The question is which share of Ti replaced by Hf brings the density of TiH2 (I4/mmm) to 8.390 g/cm³, within 0.400 g/cm³. Runs with PBEsol in Quantum ESPRESSO are used to find it. The calculations are available only at the following settings: 0, 25, 50, 75 and 100 %.

A first calculation is made at 100 %. It yields 11.800 g/cm³.

The first run was made at an extreme setting. Its result was too high. This left only the settings on one side as candidates. The next choice was 50 %, which gave 8.228 g/cm³.

The target was 8.390 g/cm³, and this result lies within the tolerance. The search therefore ends.

Between the runs, the value 8.390 g/cm³ is crossed at about 52.3 %, according to interpolation.